Search over 12 crystals of space group I-42m for a mean nearest-neighbour distance of 2.362 Å, within 0.020 Å. One LDA calculation per candidate, run in Quantum ESPRESSO. Candidates with their known mean atomic mass:

```
candidate   mean atomic mass (u)
K2AlInTe4                     91
Zn2AlAgS4                     49
Cu2HgSiS4                     61
NiSi3P4                       33
Pt4TeS3                      126
Cu2HgSiTe4                   108
InCd2AgSe4                    95
Au2HgSiTe4                   142
NaLaZr2O6                     44
Al3GaTe4                      83
KLaZr2O6                      46
Pt4Te3S                      149
```

For crystals of space group I-42m, earlier results link mean atomic mass and mean nearest-neighbour distance: where the mean atomic mass is higher, the mean nearest-neighbour distance is mostly larger as well. This sets the order of the search.

The first candidate is NiSi3P4. Its mean nearest-neighbour distance comes out as 2.175 Å.

The result is too low. Moving to a higher mean atomic mass, Cu2HgSiS4 at 61 u gives 2.215 Å.

To bring the value up, Al3GaTe4 is chosen for its higher mean atomic mass (83 u). Result: 2.784 Å.

Outcome of the search: no match. By the guiding rule and the data, the wanted mean atomic mass lies between 61 u and 83 u, and no untried candidate has a value between these two. Runs made: three runs. Closest value: 2.215 Å, for Cu2HgSiS4.